The target is a mean nearest-neighbour distance of 2.106 Å for Al2Ga2InN5 (R3m), within 0.002 Å, and the variable to adjust is the biaxial strain in the (0001) plane. Each run was a calculation with LDA in VASP 6.6.1. Because the available runs cover just -2, -1, 0, +1 and +2 %, the question can only be answered to the resolution of these settings.

Starting at 0 % gives a value of 2.081 Å. It is known that stretching a crystal usually moves its atoms apart. As the result up to this point was too low, this pointed towards +2 %, which gave 2.105 Å. This lies close enough to the target of 2.106 Å, and the search was therefore stopped after two runs.